Which of 10 crystals of four elements has a mean nearest-neighbour distance of 2.684 Å, within a tolerance of 0.030 Å? To answer this, the mean nearest-neighbour distance is computed for each candidate in turn with PBEsol in VASP.

The mean atomic mass of each candidate is already known and is listed in the following table.

| candidate | mean atomic mass (u) |
|---|---|
| Zn4SiGeO8 (P3m1) | 35.02 |
| ZrTiCo2P2 (P-4m2) | 53.15 |
| AlCdAuSe4 (R3m) | 93.18 |
| ZrSi4Ge2C3 (R3m) | 38.49 |
| Cd3Ge3B2C2 (P-6m2) | 60.08 |
| ZrHfGe2O8 (P2) | 45.25 |
| Zn3CdHg2Te6 (Cm) | 122.94 |
| Ga4SbAs2P (Pmm2) | 72.68 |
| Zn2Cd3Se2S3 (R3m) | 72.21 |
| Al2B2P3N (Fmm2) | 22.81 |

For crystals of four elements, the mean atomic mass and the mean nearest-neighbour distance have been found to rise together in most cases, which informs the selection of the next candidate.

The first calculation concerns Ga4SbAs2P and yields a mean nearest-neighbour distance of 2.428 Å.

The value lies below the target. The next candidate is therefore AlCdAuSe4, with a higher mean atomic mass of 93.18 u, and its calculation yields 2.517 Å.

Because this value is below the target, the next calculation concerns Zn3CdHg2Te6, whose mean atomic mass is higher, at 122.94 u. It returns 2.688 Å.

Accordingly, this is the crystal sought, and no further candidates need to be examined.